This section asks one question. What biaxial strain in the (010) plane gives Sc5In2N7 (C2/m) an in-plane stress of 5.218 GPa, within 0.700 GPa? Runs with PBEsol in Quantum ESPRESSO 7.5 settle it. We can compute results at -1.6, -0.8, +0.8 and +1.6 %, and at no other setting.

At -0.8 %, the first run yields -3.662 GPa.

The current result is too low. Because more stretching needs more tensile stress, the search turned to +0.8 %, which gave 3.502 GPa.

The direction was right, the step too short. A run at +1.6 % goes further and gives 6.775 GPa.

Between the neighbouring settings +0.8 % and +1.6 %, the result passes the target of 5.218 GPa. Neither result is within the tolerance. The closest value is 6.775 GPa, from +1.6 %. A straight line between the two points meets the target at about +1.22 %.

All runs described above are listed here in order.

```
strain (%)	in-plane stress (GPa)
-0.8	-3.662
0.8	3.502
1.6	6.775
```